Using r2SCAN+D3(BJ) in the unnamed plane-wave code, we go through 14 crystals that contain zinc one by one, looking for a formation energy of -0.505 eV/atom within 0.080 eV/atom. For each candidate, the volume per atom from earlier calculations is as follows.

```
candidate	structure	volume per atom (Å³)
ZnSn3O4	Pmm2	17.03
LiZnP	half-Heusler	15.10
Zn4Hg4SeS7	P3m1	22.69
Zn3TeS2	I-4m2	21.98
ScZn2Ga3O8	R-3m	10.61
ZnCd3TeSe3	R3m	28.21
ZnSe	P6_222	20.24
Zn6P3BrCl2	P31m	22.42
ZnCu2SiS4	Pmn2_1	17.61
Zn2SiGeP4	I-4	19.11
ZnSnSe2	R3m	27.10
ZnAl3GaCdO8	R3m	10.11
Zn2InCuS4	I-42m	20.05
Zn6Bi3BrCl2	P31m	28.78
```

For crystals that contain zinc, earlier calculations suggest that the volume per atom and the formation energy tend to rise together: a larger volume per atom mostly means a higher formation energy. That guides which candidate to try. The first candidate is Zn3TeS2, and its formation energy comes out as -0.809 eV/atom. That is too low, so a crystal with a larger volume per atom is next: Zn4Hg4SeS7, whose volume per atom is 22.69 Å³. It gives -0.588 eV/atom. Too low a value calls for a larger volume per atom. The candidate ZnSnSe2, with 27.10 Å³, is calculated next and gives -0.496 eV/atom. That fits the target of -0.505 eV/atom, so this crystal is the answer.